For ZrHf3O8 (P1) we ask which biaxial strain in the (001) plane gives an in-plane stress of -3.19 GPa within 0.60 GPa. The answer comes from a series of PBE calculations carried out in VASP. We can only run the calculation at the following settings: -1.5, -0.75, +0.75 and +1.5 %.

The first run, at +1.5 %, gives 6.51 GPa.

The current value is too high, and since more stretching needs more tensile stress, we choose -0.75 % for the next run. It yields -3.26 GPa.

That is within the tolerance, and the search ends here.

To hit -3.19 GPa exactly, interpolation between the runs suggests about -0.734 %.